Tuning the minimum direct gap of Li2GePbS4 (I-4) by biaxial strain in the (001) plane

The question considered here is the biaxial strain in the (001) plane at which Li2GePbS4 (I-4) attains a minimum direct gap of 2.54 eV, with a tolerance of 0.01 eV. Calculations with HSE06, carried out in VASP, are used to answer it. All calculations used structures that had previously been relaxed with PBEsol. Calculations are available only at -3, -2, -1 and 0 %.

The search begins at −3 %, where the result is 2.50 eV.

A value that is too low at the very edge of the range leaves only one direction open. Accordingly, −1 % is tried next, with a result of 2.58 eV.

A linear estimate from the last two runs places the target at about −2.0 %. The run is made at −2 %, the nearest available setting, and gives 2.54 eV.

This lies within the tolerance, and no further runs are required.

The table below summarises every run described above, in the sequence in which it was performed.

| strain (%) | minimum direct gap (eV) |
|---|---|
| −3 | 2.50 |
| −1 | 2.58 |
| −2 | 2.54 |